What biaxial strain in the (001) plane gives YS (rock salt) the Fermi velocity we want?

The question here is which biaxial strain in the (001) plane brings the Fermi velocity of YS (rock salt) to 9.060 ×10⁵ m/s, within 0.020 ×10⁵ m/s. We answer it with rev-vdW-DF2 calculations in CP2K. Results can be obtained for -1.6, -0.8, 0, +0.8 and +1.6 % and nothing in between.

The first run, at +0.8 %, gives 8.727 ×10⁵ m/s.

The value is below the target, and it is not yet clear which way the setting should change. At +1.6 % the result is 8.608 ×10⁵ m/s.

On a straight line through the last two points, the target sits at about -1.44 %. The closest setting available is -1.6 %, with a result of 9.071 ×10⁵ m/s.

This is close enough to the target of 9.060 ×10⁵ m/s, and the search stops.